## Screening crystals that contain hafnium for a given transverse speed of sound

Which of 13 crystals that contain hafnium has a transverse speed of sound of 1.66 km/s, within 0.08 km/s? The transverse speed of sound is calculated with SevenNet-0 in SevenNet, one candidate at a time. The table below gives the volume per atom of every candidate. These values come from earlier calculations.

| candidate | volume per atom (Å³) |
|---|---|
| Sr2HfNbO6 (P4/mmm) | 13.966 |
| HfTaC2 (P-3m1) | 12.309 |
| HfFeIr6 (Fm-3m) | 14.762 |
| LiHf2InO6 (R3) | 12.479 |
| BaHf2PbO6 (Pmm2) | 14.734 |
| ZrHfTi6N8 (Amm2) | 10.282 |
| Hf5TaN6 (Amm2) | 11.532 |
| HfC (rock salt) | 12.571 |
| Hf2SiGeO8 (C2/m) | 10.739 |
| Ba2Hf2SO5 (I4/mmm) | 16.443 |
| Hf2AlN (R-3m) | 15.925 |
| ZrHfNb2O8 (C222) | 13.957 |
| HfTiCu3 (P2_1/m) | 14.928 |

Earlier work on crystals that contain hafnium shows a trend. A larger volume per atom mostly comes with a lower transverse speed of sound. The next candidate is chosen with this in mind.

1. For LiHf2InO6, the first candidate, the transverse speed of sound is 2.59 km/s.
2. The result is too high. We turn to a larger volume per atom and choose HfTiCu3 (14.928 Å³). It yields 1.68 km/s.

This is the crystal that was looked for. The search took two runs.